We looked among 8 crystals that contain antimony for one whose longitudinal speed of sound came to 3.89 km/s, within 0.04 km/s, calculating one candidate after another with PET-MAD-S 1.6 in UPET 0.3.1. For each candidate, the mean nearest-neighbour distance was known from previous calculations. These values are collected in the following table.

| candidate | structure | mean nearest-neighbour distance (Å) |
|---|---|---|
| AlGaIn2Sb4 | R3m | 2.705 |
| In4SbAs2P | P-42m | 2.632 |
| AlGa2InSb4 | Ima2 | 2.692 |
| AlIn5SbAs3P2 | Cm | 2.564 |
| Al6Sb5As | Cm | 2.609 |
| MgAuSb | half-Heusler | 2.807 |
| Al3SbPN | P3m1 | 2.182 |
| K2Be2SbAs | P-6m2 | 2.715 |

Earlier results for crystals that contain antimony showed that those with a larger mean nearest-neighbour distance mostly had a lower longitudinal speed of sound, and this guided the choice.

First came Al3SbPN, and its longitudinal speed of sound turned out to be 5.67 km/s.

Too high, and the search moved to a larger mean nearest-neighbour distance, choosing AlGa2InSb4 (2.692 Å), which gave 3.90 km/s.

With that result, the search had found its crystal after two runs.